## A target density of states near the Fermi level among crystals that contain hafnium

The question is which of 10 crystals that contain hafnium has a density of states near the Fermi level of 0.8 states/eV per atom to within 0.1 states/eV per atom. The density of states near the Fermi level is obtained candidate by candidate from WC calculations in PySCF. All structures had been relaxed with PBEsol before the properties were calculated with a different method. Each candidate's mean atomic mass is known already. These values are listed below.

```
candidate	structure	mean atomic mass (u)
HfSi	Pnma	103.29
HfTiCN	P4/mmm	63.09
HfCu	CsCl type	121.02
HfRh3	Cu3Au type	121.81
HfTaCN	P4/mmm	96.36
HfMoSe5	I4mm	95.61
Ba3Hf3Al2	P-4m2	125.18
HfC	rock salt	95.25
HfTa2Si4Ge2	C222	88.67
ZrHfCN	P4/mmm	73.93
```

Within crystals that contain hafnium, those with a higher mean atomic mass have in earlier results mostly shown a higher density of states near the Fermi level, so the mean atomic mass serves as a guide when choosing among the candidates.

1. Beginning with HfTiCN, we find a density of states near the Fermi level of 0.3 states/eV per atom.
2. The result is too low, so we pick HfTa2Si4Ge2, which has a higher mean atomic mass of 88.67 u. Its calculation gives 0.2 states/eV per atom.
3. Contrary to the rule of thumb, HfTa2Si4Ge2 takes us further from the target. The mean atomic mass evidently does not decide everything, and we go on from here. Since the result is below the target, we turn to a crystal with a higher mean atomic mass, namely HfRh3 (121.81 u). It gives 0.8 states/eV per atom.

The search is thus finished after three runs, since this crystal is the one we set out to find.